Here it is shown how one of 10 crystals that contain phosphorus can be found with a minimum direct gap within 0.10 eV of 0.55 eV. Each calculation is made with LDA in SIESTA and covers a single candidate. A different method, PBEsol, had been used to relax the crystal structures before these calculations were made.

Before the search is started, the mean atomic mass is known for every candidate, as shown below.

| candidate | mean atomic mass (u) |
|---|---|
| NaPN2 (I-42d) | 20.49 |
| Al2In3SbP4 (Cm) | 64.41 |
| AlB2SbP2 (I-4m2) | 38.72 |
| ZnSnP2 (I-42d) | 61.51 |
| Ga4SbAsP2 (Pmm2) | 67.19 |
| Al4SbAsP2 (Pmm2) | 45.82 |
| Na6AsPO8 (P23) | 23.24 |
| In6AsPO8 (P23) | 57.68 |
| Al2BP3 (I-4m2) | 26.28 |
| GaAsP2Se6 (P2_1) | 68.04 |

The choice of candidates can be guided by earlier results for crystals that contain phosphorus. In those, the minimum direct gap was mostly smaller when the mean atomic mass was higher.

The first candidate is In6AsPO8, for which a minimum direct gap of 0.40 eV is obtained. The result lies below the target. For this reason Al4SbAsP2 is taken next, as its mean atomic mass is lower (45.82 u). A value of 0.63 eV is obtained. The crystal that was sought has thus been found.